This search looks for the share of S replaced by Bi at which the distance to the site's neighbours of NbMoSe2S2 (P-6m2) equals 2.43 Å, with a tolerance of 0.03 Å. The calculations are done with r2SCAN+D3(BJ)-ATM in the unnamed plane-wave code. Only the settings 0, 5.56, 12.5 and 25 % can be computed.

Run one is made at 25 % and gives 2.97 Å. A value too high at the extreme setting leaves settings on one side only. Of these, 12.5 % comes next. Its result is 2.87 Å. The last step went the right way but not far enough. The next run, at 0 %, gives 2.44 Å. This meets the tolerance. The search is complete.